**Ba2Na2H3F3 (P-4m2): band gap against pressure**

Calculations with HSE06@PBE in GPAW are used to find a suitable pressure for Ba2Na2H3F3 (P-4m2). The target is a band gap of 4.685 eV. The tolerance is 0.010 eV. Structure relaxation was done in a separate step with PBEsol. The available settings are limited to 0, 3, 6 and 12 GPa.

The starting setting is 0 GPa. The calculated value there is 4.549 eV. The first run used the setting at one end of the range, and its value is too low. Only settings on one side of it remain. The next run uses 3 GPa. It gives 4.680 eV. The target of 4.685 eV is met at 3 GPa, with 4.680 eV.